### The biaxial strain in the (001) plane that brings Al4CoNi3 (Im-3m) to a chosen mean nearest-neighbour distance

At what biaxial strain in the (001) plane does the mean nearest-neighbour distance of Al4CoNi3 (Im-3m) reach 2.4749 Å, within 0.0005 Å? Calculations with PBEsol in the unnamed plane-wave code answer the question. Runs were possible at a fixed set of values, namely -1, -0.5, 0, +0.5 and +1 %.

The search begins at 0 %, which gives 2.4724 Å. So far the value is too low. Physics tells us that stretching a crystal usually moves its atoms apart. That points the search toward +1 %. The run there gives 2.4783 Å. By a linear estimate, the target lies near +0.42 %. The next run uses the closest setting, +0.5 %. It returns 2.4750 Å. This meets the target closely enough, and the search ends.